Using MACE-MPA-0+D3(BJ) in MACE, we search for the biaxial strain in the (0001) plane at which the minimum optical phonon frequency of Al2O3 (R-3c) equals 309 cm⁻¹ within 1 cm⁻¹. At present, runs can be done only at -2, -1, 0, +1 and +2 %.

The first result, at 0 %, is 298 cm⁻¹. Too low. One point gives no direction, so the second run is at -2 %, giving 309 cm⁻¹. The result meets the target of 309 cm⁻¹ within tolerance, and the search is complete.